Screening crystals that contain gallium for a target maximum zone-centre phonon frequency without LO shift

Which of 17 crystals that contain gallium has a maximum zone-centre phonon frequency without LO shift of 728.00 cm⁻¹, within 20.00 cm⁻¹? We calculate the maximum zone-centre phonon frequency without LO shift with PET-MAD-S 1.6 in UPET, one candidate at a time.

For each candidate, the volume per atom is available from earlier calculations:

| candidate | structure | volume per atom (Å³) |
|---|---|---|
| GaIn3P4 | Cmmm | 19.884 |
| Ga2In3As2P3 | Imm2 | 24.425 |
| AlGa2In3As6 | P3m1 | 25.621 |
| YAlGaN3 | Imm2 | 10.929 |
| Sc3AlGa3N7 | Cm | 10.133 |
| GaIn2Sb3 | I-4m2 | 32.932 |
| Ga5As2P3 | R3m | 21.220 |
| GaInTeSe | Fmmm | 28.733 |
| Mg2GaAuS4 | I-42m | 21.919 |
| Ga5BP6 | Cm | 18.542 |
| GaP | wurtzite | 20.238 |
| GaIn6As7 | R3m | 27.629 |
| AlGa3Bi2As2 | P3m1 | 27.316 |
| Ga4InAs4N | R3m | 21.218 |
| Al2GaAs3 | P3m1 | 22.883 |
| GaAlN2 | R3m | 10.911 |
| AlGa2Sb2P | P3m1 | 26.151 |

The choice is guided by earlier results for crystals that contain gallium, in which a larger volume per atom mostly goes with a lower maximum zone-centre phonon frequency without LO shift. YAlGaN3 is the first candidate. Its result is 656.60 cm⁻¹. The result is too low. Going to a smaller volume per atom leads us to Sc3AlGa3N7 (volume per atom 10.133 Å³), with a result of 724.20 cm⁻¹. So Sc3AlGa3N7 is the crystal we were looking for, with a result of 724.20 cm⁻¹.